One at a time, 9 crystals of space group P3m1 are calculated with PET-OMAD-S in UPET 0.3.1 until one has a mean nearest-neighbour distance of 2.5515 Å, within 0.0300 Å.

The candidates and their known mean atomic mass are as follows:

| candidate | mean atomic mass (u) |
|---|---|
| Al2Ga3SbN6 | 39.08 |
| In3B3Sb5As | 88.38 |
| AlIn7Sb5P3 | 95.78 |
| Cd3Te2Se | 111.90 |
| Sc2GaN3 | 33.61 |
| Cu2AgSn | 88.42 |
| YAlO3 | 32.78 |
| AlIn5N6 | 57.09 |
| ScGa2InN4 | 44.41 |

The choice is guided by earlier results for crystals of space group P3m1: where the mean atomic mass is higher, the mean nearest-neighbour distance is mostly larger as well.

Calculated first, Cu2AgSn gives 2.5895 Å. The value is too high, so AlIn5N6 is tried next for its lower mean atomic mass of 57.09 u. It gives 2.0863 Å. Linear estimate from the last two results: a mean atomic mass of about 86.05 u. Next is In3B3Sb5As, nearest at 88.38 u, giving 2.4741 Å. After three runs, the search ends without a match. The mean atomic mass sought lies between 88.38 u and 88.42 u, and none of the remaining candidates has a value there. The nearest was Cu2AgSn's, at 2.5895 Å.